The target is a band gap of 1.41 eV, within 0.10 eV, among 15 crystals of 5 elements. Each candidate is calculated in turn with PBE, using CP2K 2026.2.

Below, the candidates appear with their mean atomic mass, which is known in advance.

```
candidate	structure	mean atomic mass (u)
ZrHfW2N4O4	Cm	63
BaSrCuTeO2	P4mm	75
KNaPt4Se3S3	Cm	98
BaCaHfSnO6	I-4	57
YScAl2Ga4N8	I-4m2	36
AlGaIn2As3N	R3m	71
TaNbWMoN4	Pmm2	76
NaLiNbSbO6	R3	34
BaSrZrPbO6	Pmmm	62
BaSrSnPbO6	I-4	65
LaTiAlSnO6	F-43m	43
MgSc4ZnN4F4	F-43m	29
K2NaTaNb2O9	Pm	41
Cs2InBiBrCl5	I4mm	85
AlGaIn4AsP5	Cm	65
```

In earlier results for crystals of 5 elements, crystals whose mean atomic mass is higher mostly had a smaller band gap. The search follows this rule within the family.

1. The search opens with TaNbWMoN4, whose band gap comes out as 0.00 eV.
2. With the result too low, LaTiAlSnO6 is chosen for its lower mean atomic mass of 43 u. It returns 2.01 eV.
3. Joining the two latest results by a straight line points to a mean atomic mass of roughly 53 u. BaCaHfSnO6, with 57 u, is nearest among those left and yields 3.46 eV.
4. Contrary to the rule of thumb, BaCaHfSnO6 lands further from the target. Other factors besides mean atomic mass play a part. With the result too high, BaSrCuTeO2 is chosen for its higher mean atomic mass of 75 u. It returns 0.00 eV.
5. The value is below the target. A candidate with a lower mean atomic mass, BaSrZrPbO6 at 62 u, gives 1.48 eV.

This is the crystal the search was looking for, found after five runs.